WMoSe4 (single layer): finding the biaxial strain in its plane that gives a target ionisation energy

Using PBE in GPAW, we searched for the biaxial strain in its plane at which WMoSe4 (single layer) has an ionisation energy of 5.14 eV, within 0.01 eV. Only -1.6, -0.8, 0, +0.8 and +1.6 % are available as settings for the runs.

The first run, at 0 %, gives 5.22 eV.

The value exceeds the target. A second run at -1.6 % gives 5.14 eV.

The target was 5.14 eV, and this result is within the tolerance. The search ended after two runs.